Which of 11 crystals that contain gallium has a band gap of 3.046 eV, within 0.100 eV? Runs with PBE+D3(BJ) in SIESTA test one candidate at a time.

Earlier calculations give the mean nearest-neighbour distance of each candidate. The table lists them.

| candidate | mean nearest-neighbour distance (Å) |
|---|---|
| Ga5InAs5P (Cm) | 2.4578 |
| Al2Ga2AsP3 (Fmm2) | 2.3771 |
| GaInAsP (I2_12_12_1) | 2.4595 |
| Ga2SbAs (P3m1) | 2.5342 |
| AlGaO3 (Cm) | 1.8403 |
| Ga3B3Sb4As2 (Cm) | 2.2983 |
| GaInO3 (Cm) | 1.9858 |
| Ga4As3P (Pm) | 2.4290 |
| GaInO3 (R-3) | 2.0126 |
| AlGa3In2As6 (P3m1) | 2.5055 |
| Zn2Al3GaO8 (R-3m) | 1.9401 |

The choice uses a trend seen before in crystals that contain gallium. Crystals of this kind with a larger mean nearest-neighbour distance mostly have a smaller band gap. The search starts with AlGa3In2As6. Result: 0.000 eV. Too low. So the next candidate has a smaller mean nearest-neighbour distance. This is AlGaO3, at 1.8403 Å. Result: 3.002 eV. This crystal meets the target. The search is complete.